Setting share of Ga replaced by Zn for a target lattice parameter a in AlGa2SbAs2 (P3m1)

This entry seeks the share of Ga replaced by Zn at which AlGa2SbAs2 (P3m1) has a lattice parameter a of 4.096 Å. A deviation of 0.003 Å is accepted. The runs use PBEsol in the unnamed plane-wave code. Only the settings 0, 5.56, 12.5 and 25 % are available for runs.

The first run, at 25 %, gives 4.057 Å.

The opening run used the extreme setting at one end. Its value lay below the target. The remaining candidates all lie on one side of it. Of these, 12.5 % comes next. It yields 4.081 Å.

Drawing a straight line through the last two results gives about 4.7 %. The closest setting available is 5.56 %. It yields 4.096 Å.

With 4.096 Å, the run at 5.56 % lies within the tolerance. The search is complete after three runs.